At which biaxial strain in the (0001) plane does the minimum direct gap of Na2SO (P31m) reach 1.55 eV, within 0.01 eV? This is answered by calculations with PBE in VASP 6.6.1. Within this protocol, a run can be made at each of -2, -1, 0, +1 and +2 %, and at no setting outside this list.

The first run, at +1 %, gives 1.58 eV. A second run at −1 % is needed, as the value is too high and one point alone cannot show which way to go. It yields 1.51 eV.

A linear estimate from the last two points puts the target near +0.1 %, so the run is made at 0 %, the closest setting available, and gives 1.55 eV. This value satisfies the tolerance, so the protocol stops at this point.